## Crystals that contain iron screened by Fermi velocity

Target: a Fermi velocity of 5.017 ×10⁵ m/s ± 0.060 ×10⁵ m/s. Candidates: 10 crystals that contain iron. Method: PBE, the unnamed code, one candidate per run. The mean atomic mass of each candidate is already known and is listed below.

\begin{tabular}{lrr}
\hline
candidate & structure & mean atomic mass (u) \\
\hline
MnFe2Ni & P2/m & 56.3 \\
FePt & P4/mmm & 125.5 \\
GaFe2Co & P4/mmm & 60.1 \\
FeCoNiPt & P4mm & 92.1 \\
FePd & R-3m & 81.1 \\
FeCo & Cmmm & 57.4 \\
AlFe2Co & P4/mmm & 49.4 \\
Fe3Ge & Cu3Au type & 60.0 \\
Fe2Pd & P-3m1 & 72.7 \\
InFe2Co & P4/mmm & 71.4 \\
\hline
\end{tabular}

For crystals that contain iron, previous results show that the Fermi velocity is mostly higher where the mean atomic mass is higher. The next candidate is chosen with this in mind. The search starts with AlFe2Co, which gives 2.345 ×10⁵ m/s. Below target. Next: FePt, higher mean atomic mass (125.5 u). Result: 5.035 ×10⁵ m/s. That identifies the crystal in question, and the search stops here.